Screening crystals of space group P-43m that contain arsenic for maximum zone-centre phonon frequency without LO shift

Calculations with PET-MAD-S 1.6 in UPET, carried out for one candidate at a time, are used to find which of 12 crystals of space group P-43m that contain arsenic has a maximum zone-centre phonon frequency without LO shift of 613.04 cm⁻¹ within 9.00 cm⁻¹.

Values of volume per atom for the candidates, obtained in earlier calculations, are collected in the table below.

| candidate | volume per atom (Å³) |
|---|---|
| Al4Sb3As | 27.809 |
| Si3As4 | 21.907 |
| In4AsN3 | 18.325 |
| InB3As4 | 17.102 |
| Cu4SnAs4 | 20.467 |
| Au4AsF | 23.943 |
| Al3InAs4 | 24.188 |
| Al4AsP3 | 21.093 |
| Y4As2Te3 | 37.575 |
| Ga3InAs4 | 24.209 |
| Al3SbAs4 | 25.284 |
| Al4SbAs3 | 24.517 |

Earlier results for crystals of space group P-43m that contain arsenic show that those with a larger volume per atom mostly have a lower maximum zone-centre phonon frequency without LO shift. This trend guides the choice of candidates.

The search begins with Al4AsP3, whose maximum zone-centre phonon frequency without LO shift comes out as 421.31 cm⁻¹.

This is too low, so a crystal with a smaller volume per atom is taken next: InB3As4, whose volume per atom is 17.102 Å³. It gives 606.95 cm⁻¹.

This crystal is therefore the one sought, and the search ends.